Locating a target basal-plane product of resistivity and mean free path among crystals of space group P4/nmm

The search concerns 11 crystals of space group P4/nmm, of which one with a basal-plane product of resistivity and mean free path of 5.696 ×10⁻¹⁶ Ω m² (within 0.200 ×10⁻¹⁶ Ω m²) is wanted. Each basal-plane product of resistivity and mean free path is calculated separately with PBEsol in the unnamed code.

The candidates are listed below together with their volume per atom, taken from earlier calculations.

```
candidate,volume per atom (Å³)
PtRu,14.17
VWN,10.87
RuWN,11.35
ZrIn,22.39
NbW,16.46
PdSiGe,16.03
V2Pd,13.51
ZrRuN,13.65
HfNbN,13.79
ZrGeSb,20.57
GaAu,17.02
```

It is known from earlier results for crystals of space group P4/nmm that the basal-plane product of resistivity and mean free path is mostly larger when the volume per atom is larger. The search is directed accordingly. A basal-plane product of resistivity and mean free path of 10.754 ×10⁻¹⁶ Ω m² is obtained for the first candidate, HfNbN. Too high a value is obtained, so the search moves to a smaller volume per atom. For RuWN, with 11.35 Å³, the result is 5.740 ×10⁻¹⁶ Ω m². The crystal sought is thus found after two runs.